This section describes how I searched for the biaxial strain in the (001) plane at which the band gap of SiGeO4 (Cmmm) equals 3.596 eV within 0.020 eV, with calculations at the r2SCAN level in VASP. The structures used here are those obtained from an earlier relaxation with PBEsol. Only 0, +1, +2 and +3 % can be used as settings.

Starting at 0 %, I obtain 3.841 eV.

First run: an extreme setting, and the value is too high. There is nothing further out in that direction, so the search moves the other way. +2 % gives 3.587 eV.

This is within the tolerance of the target, so I stopped the search here.

Interpolated between the calculated points, the setting for exactly 3.596 eV is roughly +1.93 %.